At which share of Ga replaced by Al does the formation energy of BaSrGa8 (C2/m) reach -0.2320 eV/atom, within 0.0100 eV/atom? I ran MACE-MPA-0 calculations in MACE to find out. Calculations were possible at 0, 12.5, 50, 87.5 and 100 %, and at no other settings.

Starting point 0 %, result -0.4444 eV/atom. First run: an extreme setting, and the value is too low. There is nothing further out in that direction, so the search moves the other way. 50 % gives -0.3809 eV/atom.

The value is closer but not there yet, so 87.5 % is next. It gives -0.2725 eV/atom. That moved toward the target but fell short. The next run, at 100 %, gives -0.2345 eV/atom. Good enough. The search ends here, after four runs in total.